### How the density of InP (wurtzite) depends on strain along [0001] under uniaxial stress: status of the search

This part concerns InP (wurtzite). Using Vashishta calculations in LAMMPS 22 Jul 2025, I search for the strain along [0001] under uniaxial stress at which its density is 4.609 g/cm³, give or take 0.006 g/cm³. I can only run calculations at the following settings: 0, +1.5, +3 and +4.5 %.

My first calculation was at 0 %. The result is 4.684 g/cm³. The value so far was too high. Since stretching a crystal usually lowers its density, I moved to +1.5 %, on the side this points to, and obtained 4.657 g/cm³. A straight line through the last two runs reaches the target at about +4.2 %. The nearest available setting is +4.5 %, which gives 4.597 g/cm³. With the target bracketed by +1.5 % and +4.5 %, I chose +3 % between them. The result is 4.628 g/cm³. No setting meets the tolerance. The target of 4.609 g/cm³ lies between the results for +3 % and +4.5 %, which are neighbours among the available settings, but neither result is close enough. The closer of the two is +4.5 %, at 4.597 g/cm³. A straight line between the two results reaches the target at about +3.9 %.